A search of crystals of space group P6/mmm for a prescribed density

For 9 crystals of space group P6/mmm, the density is not yet known. The crystal that reaches 4.00 g/cm³, within 0.30 g/cm³, is located by calculating the candidates successively with r2SCAN in VASP 6.6.1. Known in advance for all candidates is the mean atomic mass, as listed here:

```
candidate	mean atomic mass (u)
LaIr5	183.34
KAs4IO6	46.81
FeSb	88.80
VGa2	63.46
FeSn	87.28
CaLi5	12.46
NaAlAg3	74.72
Ag2Bi	141.57
Ag2Pb	140.98
```

Within crystals of space group P6/mmm, earlier calculations show that a higher density mostly accompanies a higher mean atomic mass. Candidates are chosen with this in mind.

1. The first calculation concerns LaIr5, and the result is 17.03 g/cm³.
2. As the result exceeds the target, the next candidate should have a lower mean atomic mass. KAs4IO6, with 46.81 u, gives 4.15 g/cm³.

The calculation for KAs4IO6 gives 4.15 g/cm³, which satisfies the target of 4.00 g/cm³. In all, two runs were made.